Determination of the strain along [110] under uniaxial stress that sets the volume per atom of CdHg4S5 (I-4m2)

For CdHg4S5 (I-4m2), the strain along [110] under uniaxial stress is varied until the volume per atom equals 26.862 Å³ within 0.010 Å³. Each run uses PBE in VASP 6.6.1. For this search, runs are limited to 0, +1.5, +3 and +4.5 %.

A first calculation at 0 % gives 26.840 Å³. The current value is too low. Since stretching a crystal usually gives it more volume, the next run moves to +3 %, which gives 26.958 Å³. The target lies between the results at 0 % and +3 %, so the next run is at +1.5 %, between them. It gives 26.899 Å³. Between 0 % and +1.5 % there is no further setting, and the target of 26.862 Å³ lies between their two results. Neither result is within the tolerance. The best available result is 26.840 Å³ for 0 %. A straight line through both results crosses 26.862 Å³ at about +0.6 %.

All runs are collected in the following table in chronological order.

| strain (%) | volume per atom (Å³) |
|---|---|
| 0 | 26.840 |
| 3 | 26.958 |
| 1.5 | 26.899 |